### Finding the biaxial strain in the (0001) plane at which HfSe2 (CdI2 type) reaches a target maximum zone-centre phonon frequency without LO shift

Goal: find the biaxial strain in the (0001) plane that gives HfSe2 (CdI2 type) a maximum zone-centre phonon frequency without LO shift of 231.2 cm⁻¹, to within 0.8 cm⁻¹. Method: PBE+D3(BJ) in VASP. The available settings are -4.5, -3, -1.5 and 0 %. No other values can be run.

We start at -1.5 %. The result is 226.4 cm⁻¹.
This is too low. One run does not show which way to go. So a second run is made at -3 %. It gives 231.2 cm⁻¹.
This is within the tolerance. The search ends after two runs.